This section identifies a crystal among 8 crystals of space group P2_1/c whose band gap equals 1.767 eV within 0.200 eV. Each candidate is calculated in turn with PBE in SIESTA. Before computing these values, we optimize the structures with r2SCAN.

We list the known mean atomic mass of the candidates below.

```
candidate	mean atomic mass (u)
HfSnO4	60.2
HfTiSi2	70.6
Li2SO4	15.7
NaHSO4	17.2
NaHSeO4	23.9
LaTaO4	64.0
TaNbO4	56.3
ZrO2	41.1
```

The choice of candidates follows a trend seen in earlier results for crystals of space group P2_1/c. In these, a higher mean atomic mass usually comes with a smaller band gap. The search begins with NaHSO4, which yields 5.906 eV. Since the result is too high, the next candidate has a higher mean atomic mass. LaTaO4 (64.0 u) gives 3.444 eV. The result lies above the target, which points to HfTiSi2 with its higher mean atomic mass of 70.6 u. It yields 0.000 eV. After three runs, we close the search without a suitable crystal. To meet the target of 1.767 eV, the crystal needs a mean atomic mass between 64.0 u and 70.6 u according to the data and the search rule. No remaining candidate falls in this interval, and LaTaO4 comes closest at 3.444 eV.